Calculations with PBEsol in GPAW are used to identify, among 15 films that contain selenium, a crystal with an ionisation energy of 4.60 eV, within 0.05 eV. Candidates are taken one at a time. For each candidate, the band gap has been determined in earlier calculations:

| candidate | crystal structure | film | band gap (eV) |
|---|---|---|---|
| Pb3Te2Se(110) | I4/mmm | 12.7 Å | 0.9 |
| HgSe(110) | – | 9 Å, Se at the surface | 0.6 |
| Ge2SnTe2Se(11-20) | P3m1 | 8.4 Å | 0.5 |
| MgZnSe2(10-10) | P6_3mc | 10.6 Å | 1.4 |
| Zn2CdSeS2(100) | Imm2 | 3.9 Å | 2.3 |
| Cd3Te2Se(100) | I-4m2 | 9.0 Å | 1.3 |
| ZnCd2SeS2(100) | Imm2 | 8.1 Å | 1.7 |
| Zn2HgTe2Se(11-20) | P3m1 | 4.3 Å | 1.9 |
| Sn3Te2Se(11-20) | P-3m1 | 8.7 Å | 0.4 |
| InTlSe2(101) | I4/mcm | 5.2 Å | 1.4 |
| BaTiAg2Se4(010) | I222 | 7.5 Å | 1.3 |
| ZnHgSe2(11-20) | P3m1 | 6.2 Å | 1.5 |
| Ge2SeS(010) | Cm | 3.8 Å | 1.0 |
| Bi2Sb2Te3Se3(010) | C2/m | 8.4 Å | 0.6 |
| ZnCdSe2(010) | Cm | 6.2 Å | 1.9 |

Previous results for films that contain selenium show band gap and ionisation energy rising together in most cases, those with a larger band gap having a higher ionisation energy. This was used to direct the search. The first candidate is Ge2SeS(010), with a calculated ionisation energy of 4.96 eV. This result is too high, so a crystal with a smaller band gap is taken next: HgSe(110), with 0.6 eV. It gives 5.30 eV. For HgSe(110), the value departs from the target against the expected trend. This shows that other factors besides the band gap play a part. The search continues. To lower the result, a candidate with a smaller band gap is selected: Sn3Te2Se(11-20) (0.4 eV), giving 4.50 eV. A straight line through the last two results puts the target at a band gap of about 0.4 eV. Of the remaining candidates, Ge2SnTe2Se(11-20) comes nearest, with 0.5 eV, and gives 4.62 eV. This crystal is therefore the one sought.